Search over pressure for a given change in volume per atom in C (diamond)

At which pressure does the change in volume per atom of C (diamond) reach −3.155 %, within 0.100 %? This is answered with MEAM calculations in LAMMPS. The accessible settings are limited to 5, 10, 15 and 20 GPa, and no intermediate values can be run.

Starting at 5 GPa, the result is −1.095 %. With the first run at the end of the available range and its result too high, all remaining candidates lie on one side. 10 GPa is tried next and gives −2.134 %.

Using a straight line through the last two runs, the estimate is about 14.9 GPa. The nearest setting, 15 GPa, yields −3.122 %. Here the result falls within the tolerance, which concludes the search.